Selection of crystals of space group P-6m2 by elastic constant C33

Among 9 crystals of space group P-6m2, one with an elastic constant C33 of 620 GPa, within 10 GPa, was sought. Each candidate was calculated in turn with PET-MAD-S 1.6 in UPET.

Before the search, the volume per atom of each candidate was already known from earlier calculations:

| candidate | volume per atom (Å³) |
|---|---|
| Y2BiP3 | 24.2 |
| La2ZrS2N2 | 20.5 |
| KSr2AsCl2 | 31.7 |
| Al2In3Ag3 | 20.2 |
| Mg2Cu2AsP | 16.2 |
| W2SiB | 13.0 |
| KTiPBr2 | 28.3 |
| TaRuGe | 15.3 |
| Ta2WN3 | 10.5 |

In earlier results for crystals of space group P-6m2, those with a larger volume per atom mostly had a lower elastic constant C33, and this trend guided the search.

1. The search began with W2SiB, whose elastic constant C33 came out as 412 GPa.
2. Since the value was too low, Ta2WN3 was calculated next, as its volume per atom of 10.5 Å³ was smaller. The result was 622 GPa.

The value was within the tolerance, so this crystal was taken as the result of the search.